At which biaxial strain in the (0001) plane does the mean nearest-neighbour distance of YOs2 (P6_3/mmc) reach 2.68 Å, within 0.01 Å? We answer this with calculations using PET-OMAD-S in UPET 0.3.1. Runs are available at -4.5, -3, -1.5 and 0 % and at no other settings.

To begin, we try 0 %. The result is 2.76 Å.

The value so far is too high. We know that stretching a crystal usually moves its atoms apart, so the next setting to try is -3 %. It gives 2.71 Å.

Drawing a straight line through the last two results, we expect the target near -4.8 %. We run at -4.5 %, the closest setting we can use, and get 2.68 Å.

This is within the tolerance of the target, so the search ends here after three runs.

The runs described so far are summarised below, in the order in which they were done.

| strain (%) | mean nearest-neighbour distance (Å) |
|---|---|
| 0 | 2.76 |
| -3 | 2.71 |
| -4.5 | 2.68 |